This search asks which share of Te replaced by Se gives TiSn3Te4S4 (C2/m) a volume per atom of 26.79 Å³, within 0.10 Å³. The calculations are done with PBEsol in VASP 6.6.1. Runs can be done at 0, 25, 50, 75 and 100 %, but not at any setting in between or beyond.

The first run, at 75 %, gives 24.58 Å³. Since the result is too low and the direction is not yet known, we make a second run at 50 %. The result is 25.39 Å³. A straight line through the last two runs reaches the target at about 7 %. The nearest available setting is 0 %, which gives 26.80 Å³. The run at 0 % gives 26.80 Å³, which meets the target, so we stop after three runs.